Screening crystals of space group P3m1 that contain silicon for a wanted value of the density

The task is to find, among 11 crystals of space group P3m1 that contain silicon, one with a density of 12.177 g/cm³ ± 0.200 g/cm³. Candidates are calculated one after another with PET-MAD-S 1.6 in UPET. The mean atomic mass of each candidate is already known and is listed below.

```
candidate   mean atomic mass (u)
Si5Sn3                     62.07
Si6GeSn2C7                 35.16
Si3Sn                      50.74
TaVSi                      86.66
Si2Ge5Sn                   67.25
NbWSiC                     79.21
Si2Sn                      58.29
Si2GeC                     35.20
HfWSi                     130.14
SiGe3Sn4                   90.10
ZrSi5Ge3C3                 40.46
```

For crystals of space group P3m1 that contain silicon, earlier results suggest that the mean atomic mass and the density mostly rise together. Candidates with a higher mean atomic mass are therefore expected to have a higher density.

NbWSiC is calculated first, and its density is 10.012 g/cm³. Since the value is too low, the next crystal should have a higher mean atomic mass. The choice is SiGe3Sn4, at 90.10 u, and it yields 5.205 g/cm³. SiGe3Sn4 takes the value further from the target, not closer, which shows that the mean atomic mass is only part of the picture. The search carries on. Because the last result falls short of the target, HfWSi is taken next for its higher mean atomic mass of 130.14 u. Its result is 12.185 g/cm³. That is within the tolerance, so this is the crystal the search was meant to find.